At which biaxial strain in the (0001) plane does the strain normal to the plane of InGaZnO4 (R3m) reach 1.868 %, within 0.200 %? This is answered by calculations with MACE-MPA-0 in MACE 0.3.16. Calculations are available only at the following settings: -2, -1, +1 and +2 %.

The first run, at +2 %, gives -1.907 %. The value so far is too low. Since a crystal that is stretched in a plane usually gets thinner across it, the next setting is +1 %, which gives -0.940 %. From a linear estimate based on the last two runs, the target should be reached at roughly -1.9 %. The nearest available setting is -2 %, so the next run is made there. It gives 1.830 %. The answer is therefore -2 %, which gives 1.830 %. The search required three runs.